At what pressure does the minimum optical phonon frequency of TiAl (P4/mmm) reach 271.33 cm⁻¹, within 1.00 cm⁻¹? We answer this with PBEsol calculations in the unnamed code. Runs are limited to 0, 2, 4, 6 and 8 GPa, and no intermediate settings are available.

We begin at 8 GPa, which gives 294.27 cm⁻¹. A value that is too high at the outermost setting leaves only one direction for the search. The next run therefore used 4 GPa, and the value obtained was 283.86 cm⁻¹. A linear estimate from the last two results places the target near -0.8 GPa. We therefore run at 0 GPa, the closest available setting, and obtain 271.65 cm⁻¹. This agrees with the target of 271.33 cm⁻¹ within the tolerance, and the search ends after three runs.

The runs described above are listed in the table below in the order in which they were carried out.

```
pressure (GPa)  min. optical phonon at Γ (cm⁻¹)
8                                        294.27
4                                        283.86
0                                        271.65
```